The search seeks, among 11 crystals of space group R3m, one with an effective hole mass of 0.8 mₑ to within 0.1 mₑ, calculating each candidate in turn with PBE in the unnamed code.

The band gap of each candidate, known from earlier calculations, is listed below.

```
candidate   band gap (eV)
GeSnTeSe            0.431
BaCaTi2O6           2.511
Cs2InTlCl6          0.576
Al3InSb2P2          0.368
B4P3N               0.918
Zn2In2CdO6          0.435
Na3SbSe3S           1.111
Li4CuAgSb2          0.384
Zn2Ga2CdO6          0.394
Zn2Al2CdO6          0.754
ZnPbTeSe            0.944
```

Candidates are selected according to a trend among crystals of space group R3m: earlier results show that a larger band gap mostly goes with a larger effective hole mass.

The first calculation, of BaCaTi2O6, yields 1.3 mₑ.

The value is too high. Na3SbSe3S is calculated next, because its band gap of 1.111 eV is smaller. The result is 0.8 mₑ.

The search ends here, as this crystal fulfils the requirement.